Searching crystals of space group R3m for a chosen volume per atom

Among 12 crystals of space group R3m, which one has a volume per atom of 52.6 Å³ (within 2.0 Å³)? We compute candidates singly with PBE in VASP. We start from the known mean atomic mass of all candidates:

```
candidate  mean atomic mass (u)
Be3Te                        39
Mg5Te2                       54
MgGeSb2                      85
SbSe3                        90
Na2Ru                        49
Li4Ge2B                      26
ZrSi7                        36
AgSn2SeI3                   115
Ti3Br                        56
Al3N                         24
MgZrH4                       20
ZrBrCl3                      55
```

Earlier results on crystals of space group R3m guide the search. In that group, crystals whose mean atomic mass is higher mostly have a larger volume per atom.

The search begins with Mg5Te2 and obtains 26.1 Å³. We need a higher mean atomic mass and take AgSn2SeI3, with 115 u. It returns 53.7 Å³. This meets the target 52.6 Å³, so this crystal is the one we look for. The search ends after two runs.